I want to know at what biaxial strain in the (001) plane the in-plane stress of W7Mo (C2/m) comes to -10.8 GPa, within 1.0 GPa, and I determine this from EAM calculations run in LAMMPS. The settings open to me are -2.4, -1.2, +1.2 and +2.4 %. Nothing in between can be run.

The first run, at -2.4 %, gives -14.2 GPa. The value so far is too low. Since more stretching needs more tensile stress, I moved to +1.2 %, which gave 6.3 GPa. Since the target falls between the values at -2.4 % and +1.2 %, I chose -1.2 %, which lies between them, and got -6.9 GPa. No setting meets the target. The target of -10.8 GPa lies between the results for -2.4 % and -1.2 %, which are neighbours, but neither is within tolerance. The closest is -2.4 % with -14.2 GPa. A straight line between the two results reaches -10.8 GPa at about -1.8 %.